# Finding the biaxial strain in the (001) plane that gives AlGa2InPN3 (Pm) a chosen mean nearest-neighbour distance

Using r2SCAN in the unnamed plane-wave code, we look for the biaxial strain in the (001) plane at which AlGa2InPN3 (Pm) has a mean nearest-neighbour distance of 1.993 Å, give or take 0.001 Å. Calculations are available only at the following settings: -3, -2, -1 and 0 %.

Our first setting is 0 %. The result is 2.013 Å. So far the result is too high, and stretching a crystal usually moves its atoms apart. The search therefore moves to -2 %, on the side that corrects this, and obtains 2.000 Å. Fitting a straight line to the last two runs places the target at about -3.1 %. We take -3 %, the nearest available setting, which yields 1.993 Å. This meets the target within the tolerance, and the search is complete after three runs.